Search among films with (11-20) faces for a crystal with a given electron affinity

The question is which of 11 films with (11-20) faces has an electron affinity of 2.580 eV, within 0.070 eV. I calculate the electron affinity for one candidate at a time with r2SCAN in the unnamed plane-wave code.

From earlier calculations I already have the band gap for every candidate:

```
candidate        crystal structure    film  band gap (eV)
NaBiS2(11-20)                 R-3m   8.1 Å            2.2
Si2GeC(11-20)                 P3m1   3.5 Å            0.3
CdS(11-20)                wurtzite   8.4 Å            2.3
AlInO3(11-20)                  R3c   7.8 Å            2.4
Mg2ZnO3(11-20)               P-3m1   9.0 Å            2.0
HgGeS(11-20)                  P3m1  10.7 Å            1.3
CuScO2(11-20)                 R-3m   9.6 Å            2.6
RbGaSbH(11-20)                P3m1   8.7 Å            1.7
AlGaBAs3(11-20)               P3m1   9.6 Å            0.9
NaSnP(11-20)                P6_3mc   5.9 Å            1.2
AlBSb2(11-20)                  R3m   8.1 Å            0.6
```

For films with (11-20) faces, earlier results show the band gap and the electron affinity mostly moving in opposite directions: a larger band gap, a smaller electron affinity. I choose the candidates with this in mind.

Run 1: Si2GeC(11-20), with an electron affinity of 4.448 eV. Since the result exceeds the target, I choose RbGaSbH(11-20), with a larger band gap of 1.7 eV. It yields 2.542 eV. That matches the target of 2.580 eV within the tolerance, and I stop after two runs.